**Locating the pressure at which Ba2SrHf3O9 (P4/mmm) attains a given volume per atom**

To establish the pressure that gives Ba2SrHf3O9 (P4/mmm) a volume per atom of 14.38 Å³ (tolerance 0.03 Å³), a series of CHGNet 0.3.0 calculations was performed with the chgnet package. Runs are available at 0, 1.5, 3, 4.5 and 6 GPa and at no other settings.

The first calculation, at 1.5 GPa, gave 14.52 Å³. The next setting, 4.5 GPa, was selected on physical grounds: the value so far was too high, and pressure lowers the volume per atom. This run gave 14.26 Å³. A straight line through the last two points reaches the target at about 3.1 GPa. The nearest available setting is 3 GPa, which gave 14.39 Å³. With this value inside the tolerance, the search was concluded.